The aim is to establish, by PBE calculations in GPAW, the biaxial strain in the (001) plane at which the density of CuO (P4_2/mmc) equals 5.835 g/cm³ to within 0.008 g/cm³. Runs are limited to -2.25, -1.5, -0.75 and 0 %, and no intermediate settings are available.

The initial run was made at -0.75 % and gave 5.887 g/cm³.

The result stands too high, and stretching a crystal usually lowers its density. On that basis 0 % is chosen next and gives 5.830 g/cm³.

That lies within tolerance, and no further runs are needed.